Here, PBEsol calculations in Quantum ESPRESSO 7.5 locate the biaxial strain in the (0001) plane that gives InAlN2 (R3m) a phonon-limited electron mobility at 300 K of 900.8 cm²/(V s) to within 30.0 cm²/(V s). Mobilities combine HSE06 bands (VASP) with GGA electron–phonon couplings (Quantum ESPRESSO). Runs are possible at -3, -1.5, 0, +1.5 and +3 % only.

The search begins at 0 %, which yields 1211.7 cm²/(V s).

Too high so far. Since one run cannot show the direction, the search tries -3 % next, which gives 914.9 cm²/(V s). This result is close enough to 900.8 cm²/(V s), and the search ends after two runs.